This section looks for the biaxial strain in the (100) plane that gives ZnCdO2 (P-4m2) an in-plane stress of −1.5 GPa, within 0.2 GPa. All runs use r2SCAN in the unnamed plane-wave code. Calculations are available only at -1, -0.5, +0.5 and +1 %.

The starting point is +1 %. There the value is 1.8 GPa.

A result that is too high calls for a change of setting. The change is chosen because more stretching needs more tensile stress. −0.5 % is taken next. It yields −0.8 GPa.

A linear estimate from the last two runs puts the target near −0.90 %. The closest setting that can be used is −1 %. The run there gives −1.6 GPa.

The result matches the target of −1.5 GPa within the tolerance. No further run is needed.